The question addressed here was at which pressure the volume per atom of AlB5N6 (P3m1) would equal 6.44 Å³ to within 0.01 Å³. It was answered with PBEsol calculations in VASP 6.6.1. The grid of settings comprised 0, 3, 6 and 9 GPa only.

The search began at 6 GPa, where the value was 6.50 Å³.
The value obtained so far was too high. Since pressure lowers the volume per atom, the next run used 9 GPa, which gave 6.44 Å³.
This was within the tolerance, and the search ended.